Searching among crystals that contain silicon for a crystal with a prescribed basal-plane phonon-limited resistivity at 300 K

The task is to identify, among 9 crystals that contain silicon, a crystal whose basal-plane phonon-limited resistivity at 300 K equals 39.39 μΩ cm within 2.00 μΩ cm. Calculations are performed with PBEsol in the unnamed code for one candidate at a time.

The following table lists the Fermi velocity of each candidate, as known from earlier calculations.

```
candidate  structure  mean Fermi velocity (×10⁵ m/s)
NiRuSi2         P4mm                           2.558
BaSi2      CdI2 type                           5.897
Pt2Si         I4/mmm                          10.518
HfNbSi          P3m1                           4.456
SrCdSi         P-6m2                           4.334
Nb2Si      CdI2 type                           5.721
Ti2SiN           R3m                           5.333
WMoSiGe         P3m1                           4.202
YSi2            R-3m                           5.573
```

Since earlier results for crystals that contain silicon show a lower basal-plane phonon-limited resistivity at 300 K mostly accompanying a higher Fermi velocity, this relation serves as a guide in the search.

As the first candidate we take SrCdSi. Its basal-plane phonon-limited resistivity at 300 K comes out at 51.85 μΩ cm.

Because the last result is too high, we move to Nb2Si, whose Fermi velocity of 5.721 ×10⁵ m/s is higher. The calculation yields 15.34 μΩ cm.

The straight line through the last two results hits the target near 4.807 ×10⁵ m/s in Fermi velocity. Of the crystals left, HfNbSi is nearest, with 4.456 ×10⁵ m/s. It comes out at 24.26 μΩ cm.

The search ends here without a match. Judging from the results so far and the rule that guided the selection, the sought crystal should have a Fermi velocity between 4.334 ×10⁵ m/s and 4.456 ×10⁵ m/s, yet none of the untried candidates falls within that interval. The closest result was that of SrCdSi, with 51.85 μΩ cm.